One at a time, 8 crystals of space group Pm are calculated with MACE-MPA-0 in MACE until one has a transverse speed of sound of 2.43 km/s, within 0.04 km/s. The table lists the volume per atom of each candidate from earlier calculations.

| candidate | volume per atom (Å³) |
|---|---|
| Ga7SbAs8 | 24.555 |
| ZrTa2NbSi3Ge | 16.780 |
| CdGeH2O4 | 9.440 |
| LuYSc2O6 | 13.578 |
| FeNi2Pt | 12.554 |
| Co10Ag3Pd | 12.955 |
| Al2In2SbP3 | 25.396 |
| GaB2AsN4 | 9.172 |

The choice is guided by earlier results for crystals of space group Pm: where the volume per atom is larger, values of transverse speed of sound are mostly lower.

1. The first candidate is CdGeH2O4, with a transverse speed of sound of 3.18 km/s.
2. This is above the target. A candidate with a larger volume per atom should help, and ZrTa2NbSi3Ge has one, at 16.780 Å³. Its result is 2.73 km/s.
3. The value is too high, so Ga7SbAs8 is tried next for its larger volume per atom of 24.555 Å³. It gives 2.01 km/s.

After three runs, the search ends without a match. The volume per atom sought lies between 16.780 Å³ and 24.555 Å³, and none of the remaining candidates has a value there. The nearest was ZrTa2NbSi3Ge's, at 2.73 km/s.